# Finding the biaxial strain in the (001) plane for a target mean nearest-neighbour distance in BaTiO3 (P4mm)

At which biaxial strain in the (001) plane does the mean nearest-neighbour distance of BaTiO3 (P4mm) come to 2.1117 Å, within 0.0020 Å? This is answered with calculations in the chgnet package, using CHGNet 0.3.0+D3(BJ). The available settings are limited to -2, -1, 0, +1 and +2 %.

We begin with a run at 0 %. This gives 2.0913 Å. The last value was too low. It is known that stretching a crystal usually moves its atoms apart. We therefore try +1 %. With this setting the result is 2.0998 Å. A straight line through the last two runs reaches the target at about +2.4 %. The nearest available setting is +2 %. It gives 2.1130 Å. The result lies within the tolerance. The search took three runs in total.